Here are 10 crystals that contain oxygen. We want one whose density comes to 6.2 g/cm³, within 0.1 g/cm³. Candidates are calculated one after another with PET-MAD-S 1.6+D3(BJ) in UPET 0.3.1. We already know the mean atomic mass of all candidates. Here it is:

| candidate | structure | mean atomic mass (u) |
|---|---|---|
| ZrTiPb2O6 | I4mm | 64.95 |
| BiBrO | P4/nmm | 101.63 |
| Ti3GeO8 | C2/m | 28.69 |
| KTaO3 | cubic perovskite | 53.61 |
| HfSi2SnO8 | Immm | 40.11 |
| SnSiO4 | F-43m | 35.13 |
| ZrTiO4 | Pmma | 33.85 |
| NaLaZr2O6 | I-42m | 44.03 |
| SrCaTi2O6 | I-42m | 31.94 |
| MgSnO3 | R-3 | 38.20 |

The choice of candidates draws on a trend seen in crystals that contain oxygen. There, a higher mean atomic mass mostly goes with a higher density.

Starting with SnSiO4, we get 2.6 g/cm³. This is below the target. A candidate with a higher mean atomic mass should help, and ZrTiPb2O6 has one, at 64.95 u. Its result is 8.1 g/cm³. A linear estimate from the last two results points to a mean atomic mass near 54.65 u. The closest remaining candidate is KTaO3, with 53.61 u. Its result is 7.0 g/cm³. The last two results define a straight line. It reaches the target at a mean atomic mass of roughly 45.36 u. NaLaZr2O6, at 44.03 u, is the nearest candidate left, and it gives 5.5 g/cm³. Here the search comes to an end. The results and the guiding rule suggest that the mean atomic mass of the wanted crystal lies between 44.03 u and 53.61 u. Every untried candidate lies outside that range. The best result, 5.5 g/cm³, belonged to NaLaZr2O6. That closes the search after four runs.